This entry records a search for the biaxial strain in the (100) plane at which CaMgHN (I4_1md) has a mean nearest-neighbour distance of 2.1828 Å, to within 0.0020 Å. All runs use LDA in CP2K. The accessible settings are limited to -1.5, -0.75, 0, +0.75 and +1.5 %, and the answer is therefore confined to these values.

The first run, at 0 %, gave 2.1960 Å. Given that stretching a crystal usually moves its atoms apart, a value that is too high indicates on which side the next setting should lie. Accordingly, -0.75 % was chosen and gave 2.1888 Å. A straight line through the last two runs reaches the target at about -1.38 %. The nearest available setting, -1.5 %, gave 2.1776 Å. The target of 2.1828 Å is bracketed by the results for -1.5 % and -0.75 %, which are neighbours among the available settings. Both miss the tolerance, so no setting is accepted. The result for -1.5 % is the closest, at 2.1776 Å. By linear interpolation the target would be reached at about -1.15 %.

A complete record of the runs, arranged in the order in which they were performed, is given below.

| strain (%) | mean nearest-neighbour distance (Å) |
|---|---|
| 0 | 2.1960 |
| -0.75 | 2.1888 |
| -1.5 | 2.1776 |